Goal: find the pressure at which the density of CaMgC2O6 (R-3) reaches 3.005 g/cm³, within 0.020 g/cm³. We run PET-MAD-S 1.6 calculations in UPET 0.3.1. The setup allows runs at 0, 3, 6 and 9 GPa and at no other settings.

We start at 0 GPa and get 2.875 g/cm³.

The current value is too low. Because pressure raises the density, the search continues with 3 GPa and gets 2.963 g/cm³.

The last step goes the right way but not far enough. We move on to 6 GPa and get 3.043 g/cm³.

The available settings offer no match. 3 GPa and 6 GPa are neighbours whose results enclose 3.005 g/cm³, and both miss it by more than the tolerance. The nearest is 6 GPa, which gives 3.043 g/cm³, and a straight line between the results crosses the target near 4.6 GPa.